**Selecting from crystals that contain oxygen by transverse speed of sound**

This entry records a search among 12 crystals that contain oxygen for one with a transverse speed of sound of 3.676 km/s, within 0.060 km/s. Candidates are calculated one after another with MACE-MPA-0, using MACE.

Each candidate's mean atomic mass is available beforehand and is given in the table.

\begin{tabular}{lrr}
\hline
candidate & structure & mean atomic mass (u) \\
\hline
Y2SnPbO6 & R-3 & 60 \\
Hf2SiGeO8 & Cmmm & 49 \\
Mg3Zn2HgO6 & Cm & 42 \\
YScSi2O7 & C2/m & 27 \\
MgNiO2 & Fd-3m & 29 \\
Zr4H7O & P-43m & 32 \\
SrCaNb2O6 & P4/mmm & 41 \\
ZrHfPb2O6 & P4/mmm & 78 \\
HfTi2Pb3O9 & P-3m1 & 69 \\
ScInO3 & R-3c & 42 \\
MgSb2O6 & P-42\_1m & 40 \\
AlInO3 & P6\_3/mmc & 38 \\
\hline
\end{tabular}

The choice is guided by earlier results for crystals that contain oxygen: in these, the transverse speed of sound is mostly lower where the mean atomic mass is higher.

HfTi2Pb3O9 is tried first and gives 2.974 km/s.

Too low, so Y2SnPbO6 is chosen next for its lower mean atomic mass of 60 u. Its result is 2.668 km/s.

For Y2SnPbO6 the result moves away from the target, which shows that the mean atomic mass does not decide everything. As the result is too low, the search moves to a lower mean atomic mass, choosing AlInO3 (38 u). This gives 3.949 km/s.

As the result is too high, the search moves to a higher mean atomic mass, choosing Mg3Zn2HgO6 (42 u). This gives 2.516 km/s.

The last two results, joined by a straight line, reach the target at a mean atomic mass of approximately 39 u. The next candidate is therefore MgSb2O6 (40 u), giving 3.660 km/s.

With this result the crystal sought has been found, and the search ends.